The aim was to find which of 12 films with (101) faces has an ionisation energy of 6.0 eV, within 0.1 eV. Candidates were calculated one after another using r2SCAN in VASP 6.6.1. Earlier calculations provide the mean nearest-neighbour distance for every candidate. These values are given in the following table.

```
candidate      crystal structure    film  mean nearest-neighbour distance (Å)
CaWO4(101)                I4_1/a  14.2 Å                                1.892
Cu2HgI4(101)               I-42m   5.4 Å                                2.553
NaMgSb(101)               P4/nmm  11.8 Å                                2.937
ZnGa2S4(101)               I-42m   4.7 Å                                2.183
Bi2TeO2(101)              I4/mmm   3.8 Å                                2.309
InTlTe2(101)              I4/mcm  10.9 Å                                2.911
MgF2(101)                 rutile   5.2 Å                                1.917
Hf2N2O(101)               I4/mmm  11.2 Å                                2.000
Bi2SeO2(101)              I4/mmm   3.7 Å                                2.275
ZnIn2Se4(101)              I-42m  15.3 Å                                2.488
SnO2(101)                 rutile   8.0 Å                                2.030
NaReO4(101)               I4_1/a   9.8 Å                                1.849
```

The search is guided by a trend seen in earlier results for films with (101) faces. In these, a larger mean nearest-neighbour distance is mostly accompanied by a lower ionisation energy.

For the first candidate, InTlTe2(101), the ionisation energy came out as 5.1 eV.

To raise the result, the next candidate needed a smaller mean nearest-neighbour distance. Cu2HgI4(101), with 2.553 Å, gave 5.5 eV.

The last two results define a straight line that reaches the target at a mean nearest-neighbour distance of about 2.106 Å. The nearest remaining candidate, SnO2(101) with 2.030 Å, gave 7.5 eV.

A linear estimate from the last two results places the target near a mean nearest-neighbour distance of 2.422 Å. The closest remaining candidate is ZnIn2Se4(101) (2.488 Å), which gave 6.1 eV.

It is therefore the crystal that was looked for. The search required four runs.